### Determination of the biaxial strain in the (001) plane required for a given volume per atom of ZrHfO4 (Cmmm)

We determine the biaxial strain in the (001) plane for which the volume per atom of ZrHfO4 (Cmmm) comes to 12.54 Å³, within 0.02 Å³, by a sequence of calculations with SevenNet-l3i5 in SevenNet. At settings other than -3, -2, -1 and 0 %, no runs could be done.

At 0 %, the first calculation yields 13.03 Å³. It is known that stretching a crystal usually gives it more volume. With the current value too high, the search therefore moves to -2 %, where the result is 12.70 Å³. A linear estimate from the last two results places the target near -3.0 %. The run is made at -3 %, the closest available setting, and yields 12.54 Å³. The deviation from the target is now within the tolerance, and the search is concluded.